Here the task is to find which strain along [110] under uniaxial stress gives Al5Ni3Cu2 (P4/mmm) a density of 5.85 g/cm³, within 0.01 g/cm³, and PBE calculations in VASP 6.6.1 do the work. Keep in mind, though, that runs are possible at -3, -1.5, 0, +1.5 and +3 % and nowhere in between.

Beginning at −1.5 %, the result is 5.81 g/cm³. The value so far is too low, and since stretching a crystal usually lowers its density, the next setting to try is −3 %, which gives 5.85 g/cm³. That is close enough, and with two runs made the search is finished.